The question was at which biaxial strain in the (110) plane the band gap of NaI (rock salt) reached 4.59 eV, within 0.01 eV. We answered it with HSE06@PBE calculations in GPAW. Before these calculations, the structures were relaxed with PBEsol. The available settings were 0, +0.8, +1.6 and +2.4 %. No others could be used.

A first run at 0 % came out at 4.65 eV. The first run sat at the edge of the available settings, and its value came out too high. That left one side to search. +0.8 % came next and gave 4.59 eV. The target was 4.59 eV, and this result fell within the tolerance. The search ended.